**A crystal with a chosen density among crystals that contain titanium**

Task: among 15 crystals that contain titanium, find one with a density of 3.9 g/cm³, within 0.2 g/cm³. Method: r2SCAN. Program: VASP. One candidate per run.

The table gives the known mean atomic mass of each candidate.

\begin{tabular}{lrr}
\hline
candidate & structure & mean atomic mass (u) \\
\hline
TiGeO4 & Pnc2 & 30.75 \\
TiSn3Te4S4 & C2/m & 86.89 \\
ZrTiPb2O6 & I4mm & 64.95 \\
TiAlIr4 & F-43m & 140.62 \\
TiWSiC3 & P3m1 & 49.30 \\
BaTiPbO4 & I4mm & 65.20 \\
Zr3Ti2Si3 & P6\_3/mcm & 56.71 \\
TiMoCN & Pm & 42.46 \\
Ti2TaNbSi4 & Pmm2 & 60.24 \\
TiTa2NbO8 & Immm & 52.56 \\
ZrTi2SiO8 & Cmmm & 28.59 \\
Ti2VSiC4 & P3m1 & 27.85 \\
TiNbAl10 & R-3 & 34.22 \\
TiNiGe & Pnma & 59.73 \\
SrTiPb2O6 & P4mm & 64.59 \\
\hline
\end{tabular}

The choice uses a trend seen before in crystals that contain titanium. Crystals of this kind with a higher mean atomic mass mostly have a higher density.

1. Start with BaTiPbO4. The run gives 7.2 g/cm³.
2. Too high. So the next candidate has a lower mean atomic mass. This is TiGeO4, at 30.75 u. Result: 5.3 g/cm³.
3. The last result is too high, so the search moves to a lower mean atomic mass. Ti2VSiC4 (27.85 u) gives 3.9 g/cm³.

It matches 3.9 g/cm³ within the tolerance. The search ends with this crystal.